**Finding a crystal with the wanted mean nearest-neighbour distance among crystals of three elements**

Which of these 12 crystals of three elements has a mean nearest-neighbour distance of 2.2206 Å, within 0.0300 Å? I calculated the mean nearest-neighbour distance with GAM in VASP, one candidate at a time.

The table below lists the mean atomic mass of each candidate, which was already known.

<table>
<tr><th>candidate</th><th>mean atomic mass (u)</th></tr>
<tr><td>SnPbO3 (I4/mcm)</td><td>74.8</td></tr>
<tr><td>Sr2PdO3 (Immm)</td><td>54.9</td></tr>
<tr><td>AlFeO3 (R3c)</td><td>26.2</td></tr>
<tr><td>SrRhAs (P6_3/mmc)</td><td>88.5</td></tr>
<tr><td>BeSiN2 (I-42d)</td><td>16.3</td></tr>
<tr><td>Zr6Ga2Ni (P-62m)</td><td>82.8</td></tr>
<tr><td>TiMoN (Imma)</td><td>52.6</td></tr>
<tr><td>Zr6NiGe2 (P-62m)</td><td>83.5</td></tr>
<tr><td>SiPbP2 (I-42d)</td><td>74.3</td></tr>
<tr><td>MgHF (P4/nmm)</td><td>14.8</td></tr>
<tr><td>AlAgO2 (P6_3/mmc)</td><td>41.7</td></tr>
<tr><td>TiAl3Ni2 (P4/mmm)</td><td>41.0</td></tr>
</table>

Among crystals of three elements, a higher mean atomic mass has mostly gone with a larger mean nearest-neighbour distance in earlier results, so I let that guide which candidate to try.

The search starts at AlFeO3, whose mean nearest-neighbour distance is 1.9083 Å.

Too low. I moved to Sr2PdO3, whose mean atomic mass is higher at 54.9 u, and got 2.2115 Å.

That is close enough to 2.2206 Å, so the search ends with this crystal.